Selecting from crystals that contain silicon by Young's modulus

Which of 10 crystals that contain silicon has a Young's modulus of 297.6 GPa, within 9.0 GPa? We compute the Young's modulus one candidate at a time with GFN1-xTB in tblite.

Each candidate's volume per atom, from earlier calculations:

```
candidate    structure  volume per atom (Å³)
Si14GeSn          Amm2                 22.62
TaSi5C6           P3m1                 11.71
SiGe11            P3m1                 24.13
Si3Ge2Sn            Cm                 24.11
SiSnC8              Cm                  7.88
Si6GeSn5          P31m                 26.31
Si4Ge5Sn2C          Cm                 21.68
Co2Ni2Si3Ge         P1                 12.88
Si7Ge4Sn3           Cm                 24.49
Si4Ge3Sn         Pm-3m                 18.85
```

Earlier results show that, for crystals that contain silicon, the Young's modulus is mostly lower when the volume per atom is larger. This guides which candidate comes next. Starting with Si3Ge2Sn, the Young's modulus comes out as 91.7 GPa. Too low. Next is TaSi5C6, with the smaller volume per atom of 11.71 Å³, giving 258.0 GPa. From a straight line through the last two points, the volume per atom should be near 8.76 Å³. We choose SiSnC8, with 7.88 Å³, and obtain 483.0 GPa. The search ends without a match. The results so far and the search rule put the wanted volume per atom between 7.88 Å³ and 11.71 Å³, and no untried candidate falls in that range. The closest result was that of TaSi5C6, at 258.0 GPa.